### Finding the share of Se replaced by S that gives CaSeO3 (Pnma) the wanted lattice parameter c

At which share of Se replaced by S does the lattice parameter c of CaSeO3 (Pnma) reach 5.2908 Å, within 0.0100 Å? I answer this question with MACE-MPA-0 calculations in MACE. The settings at which I am able to carry out runs are 0, 25, 50, 75 and 100 %.

My first run is at 0 %. The result is 5.3775 Å.
Since I began at an extreme setting and the value was too high, every remaining candidate lies on one side of it. I therefore move to 50 % and obtain 5.2509 Å.
The linear estimate from the last two runs puts the target at about 34 %. The nearest setting I can use is 25 %, and there I get 5.3166 Å.
The search ends without a match. 25 % and 50 % are neighbouring settings whose results bracket 5.2908 Å, yet both miss the tolerance. I report 25 % as the closest, at 5.3166 Å, and a linear interpolation puts the target near 35 %.